**The work function of films that contain carbon and the choice of a crystal**

The task is to find which of 11 films that contain carbon has a work function of 3.012 eV, within 0.050 eV. The work function is calculated with PBE in Quantum ESPRESSO 7.5, one candidate at a time.

For each candidate, the mean nearest-neighbour distance is already known from previous calculations, and the table below gathers them.

| candidate | crystal structure | film | mean nearest-neighbour distance (Å) |
|---|---|---|---|
| TaNb2C3(010) | Immm | 6.7 Å | 2.166 |
| Mo2C(001) | Pbcn | 5.2 Å | 2.043 |
| Hf3TiC2N2(110) | P4mm | 11.4 Å | 2.169 |
| Hf5CN4(110) | I4/m | 10.2 Å | 2.180 |
| TiVC2(11-20) | R-3m | 7.5 Å | 2.025 |
| NbMoCN(11-20) | P6_3mc | 7.3 Å | 2.107 |
| Zr6CN5(100) | C2/m | 14.7 Å | 2.248 |
| Zr2CN(10-10) | P-3m1 | 8.4 Å | 2.257 |
| Zr2CS(11-20) | P6_3/mmc | 6.8 Å | 2.323 |
| ZrHfCN(110) | P4/mmm | 6.9 Å | 2.252 |
| ScTiCN(11-20) | R3m | 7.8 Å | 2.086 |

The choice is guided by what earlier results show for films that contain carbon: a larger mean nearest-neighbour distance usually comes with a smaller work function.

1. For Zr6CN5(100), the first candidate, the calculation gives a work function of 2.619 eV.
2. To bring the value up, we move to a smaller mean nearest-neighbour distance and take Hf5CN4(110), at 2.180 Å. The calculation gives 2.740 eV.
3. A linear estimate from the last two results places the target near a mean nearest-neighbour distance of 2.027 Å. The closest candidate left is TiVC2(11-20), with 2.025 Å. It yields 4.087 eV.
4. By a linear estimate the target should lie at a mean nearest-neighbour distance of about 2.149 Å. No remaining candidate is closer than TaNb2C3(010), at 2.166 Å, and its result is 3.528 eV.
5. To bring the value down, we move to a larger mean nearest-neighbour distance and take Hf3TiC2N2(110), at 2.169 Å. The calculation gives 3.012 eV.

With this, the crystal that matches the target of 3.012 eV has been found.